We want to find, among 9 films with (110) faces, one with an electron affinity of 3.51 eV, give or take 0.10 eV. Candidates are calculated one after another with PBEsol in VASP 6.6.1.

The band gap of each candidate is already known from earlier calculations and is listed below.

| candidate | crystal structure | film | band gap (eV) |
|---|---|---|---|
| HfTiO4(110) | Pmc2_1 | 10.7 Å | 3.150 |
| Rb2IBr(110) | P4/mmm | 17.7 Å | 3.985 |
| MgO(110) | rock salt | 17.9 Å | 2.180 |
| Mg2P2O7(110) | C2/m | 15.0 Å | 5.005 |
| AgAsPI(110) | Pmm2 | 5.5 Å | 0.338 |
| Ba2YTaO6(110) | Fm-3m | 6.0 Å | 2.264 |
| CsCl(110) | CsCl type | 5.8 Å | 4.449 |
| RbCl(110) | CsCl type | 11.0 Å | 4.316 |
| GeSnTeSe(110) | P4mm | 11.8 Å | 0.564 |

Earlier results for films with (110) faces show that those with a larger band gap mostly have a smaller electron affinity, which guides the choice.

We start with Rb2IBr(110), which gives 1.75 eV.

Since the value is too low, a crystal with a smaller band gap comes next. That is MgO(110), at 2.180 eV, and it yields 2.49 eV.

The result is too low. Choosing a smaller band gap, we take GeSnTeSe(110), whose band gap is 0.564 eV, and get 3.80 eV.

We have stopped the search here. The closest value we found was 3.80 eV, for GeSnTeSe(110), whereas the results to date and the guiding rule put the band gap of the wanted crystal between 0.564 eV and 2.180 eV. None of the candidates not yet tried lies within that window.